# Candidates from crystals that contain barium with a target Young's modulus

The aim is to find, among 11 crystals that contain barium, one with a Young's modulus of 59.47 GPa, within 9.00 GPa. Candidates are calculated one by one with LDA in the unnamed code. The formation energy of each candidate is known from previous calculations:

| candidate | formation energy (eV/atom) |
|---|---|
| BaSrTiSnO6 (Pmm2) | -3.039 |
| Ba2Se3S (Pc) | -1.462 |
| Ba4SeS7 (P1) | -1.583 |
| Ba4I7Cl (Pm) | -2.279 |
| BaSrNb2O6 (Fm-3m) | -3.233 |
| BaLaZr2O6 (Fm-3m) | -3.535 |
| BaCaTiRuO6 (Pmmm) | -2.821 |
| Ba4Se3S5 (P1) | -1.527 |
| BaLaFe2O6 (Fm-3m) | -2.543 |
| BaBiClO2 (Cmcm) | -2.286 |
| BaSeS (Cc) | -1.499 |

Trend from earlier results, limited to crystals that contain barium: higher formation energy, mostly lower Young's modulus. Candidates are picked accordingly.

1. Starting with Ba2Se3S gives a Young's modulus of 35.02 GPa.
2. The value is below the target, so Ba4Se3S5 comes next. Its formation energy, -1.527 eV/atom, is lower, and its result is 35.13 GPa.
3. This is too low, so the next candidate has a lower formation energy: Ba4I7Cl, with -2.279 eV/atom. It gives 27.71 GPa.
4. Against expectation, Ba4I7Cl moved the result away from the target. The formation energy is a rough guide only. To bring the value up, BaLaFe2O6 is taken next, with a lower formation energy of -2.543 eV/atom. It gives 279.72 GPa.
5. From the last two points, a linear estimate points to a formation energy of roughly -2.312 eV/atom. BaBiClO2, with -2.286 eV/atom, is the nearest candidate left. Its result is 59.24 GPa.

This crystal meets the criterion, so no further candidates are checked.